Let us find, among 10 crystals with the antifluorite structure, one whose formation energy is −0.650 eV/atom within 0.030 eV/atom. We calculate the candidates one by one with rSCAN in GPAW.

The candidates and their known mean atomic mass are as follows.

```
candidate  mean atomic mass (u)
Rh2P                         79
In2Au                       142
In2Pd                       112
In2Rh                       111
Mg2Pt                        81
In2Ag                       113
Rh2Bi                       138
Ga2Pt                       112
K2Te                         69
Cd2Pt                       140
```

This trend holds for crystals with the antifluorite structure in earlier results: a higher mean atomic mass mostly comes with a higher formation energy. It helps us decide which candidate to try.

1. As a first try we take In2Pd. The calculated formation energy is −0.477 eV/atom.
2. That's above the target. Next is In2Rh, whose mean atomic mass is lower at 111 u, and it gives −0.402 eV/atom.
3. The value for In2Rh went the wrong way. This shows that the mean atomic mass is only a rough guide. Since the result exceeds the target, the next candidate has a lower mean atomic mass. This is Mg2Pt (81 u), which gives −0.652 eV/atom.

The result is close enough, so the search can stop here with this crystal.